### Biaxial strain in the (001) plane as a handle on the density of GaCuSe2 (I-42d)

So, for GaCuSe2 (I-42d), we're looking for the biaxial strain in the (001) plane where the density comes out at 5.58 g/cm³, within 0.01 g/cm³. Each run is a PBEsol calculation in VASP. Our options for the calculation are -1.6, -0.8, 0, +0.8 and +1.6 %. Any answer has to be one of these.

At +1.6 %, the first calculation comes out at 5.55 g/cm³. Here is the reasoning. The value is too low, and stretching a crystal usually lowers its density. Following that, we pick +0.8 % and get 5.58 g/cm³. Close enough to 5.58 g/cm³, and the search ends after two runs.